I wanted one of 9 crystals that contain zirconium with a volume per atom of 13.761 Å³, within 0.400 Å³. The candidates were calculated one by one with LDA in SIESTA. Here are the candidates with their known mean atomic mass:

```
candidate   structure  mean atomic mass (u)
ScZr2Ru3P3       Amm2                 69.28
BaSrZr2O6      P4/mmm                 50.34
ZrTaCN            R3m                 74.55
Zr3Te2S           R32                 93.49
ZrInN2         P4/mmm                 58.51
BaZrNbPbO6       P4mm                 62.47
ZrTiSe4         P-4m2                 75.83
ZrTi3V2N6        Pmm2                 35.06
ZrTiO4             Cm                 33.85
```

Earlier results for crystals that contain zirconium show that a higher mean atomic mass mostly goes with a larger volume per atom, so that's a useful guide for picking the next candidate.

Starting with ZrTiSe4, the calculated volume per atom is 21.899 Å³.

Since the result is above the target, I picked a crystal with a lower mean atomic mass, ZrTi3V2N6 with 35.06 u, and got 9.344 Å³.

A straight line through the last two results puts the target at a mean atomic mass of about 49.40 u. Of the candidates left, BaSrZr2O6 is closest (50.34 u), and it gives 14.088 Å³.

This crystal fits 13.761 Å³, which means the search is over after three runs.